Goal: find which of 13 crystals of three elements comes to a volume per atom of 9.720 Å³, within 0.800 Å³. I ran PET-OMat-S in UPET, one candidate after another.

The table below lists the mean atomic mass of each candidate, which was already known.

```
candidate	mean atomic mass (u)
ZnNi2O4 (I4_1/a)	35.25
Ge7Sn8C (F-43m)	91.88
Hf2AlNi2 (P4/mbm)	100.27
MnNiAs (Pmm2)	62.85
Pb3TeSe2 (C2/m)	151.19
TaSbO5 (I4mm)	54.67
MnHgTe2 (P-4m2)	127.68
Al4InP5 (R3m)	37.76
La3InB (Pm-3m)	108.47
NbCoMo (Ima2)	82.60
Ba3BiP (P-6m2)	130.39
LaMn4In8 (I4/mmm)	98.25
ZrHf3N2 (Amm2)	109.12
```

The choice follows a trend seen earlier among crystals of three elements, where a higher mean atomic mass mostly goes with a larger volume per atom.

I began with Pb3TeSe2 and got 31.793 Å³.

To bring the value down I chose NbCoMo, with a lower mean atomic mass (82.60 u). It gives 14.832 Å³.

The linear estimate from the last two points gives a mean atomic mass of about 61.93 u. Of the remaining crystals, MnNiAs comes closest at 62.85 u, with 13.288 Å³.

Too high. I moved to TaSbO5, whose mean atomic mass is lower at 54.67 u, and got 18.871 Å³.

The result for TaSbO5 moved away from the target, against the rule of thumb, so mean atomic mass is not all that counts. I continued the search. Since the result is above the target, I picked ZnNi2O4, with a lower mean atomic mass of 35.25 u. Its result is 10.214 Å³.

That matches the target of 9.720 Å³ within the tolerance, so this crystal is the one, found after five runs.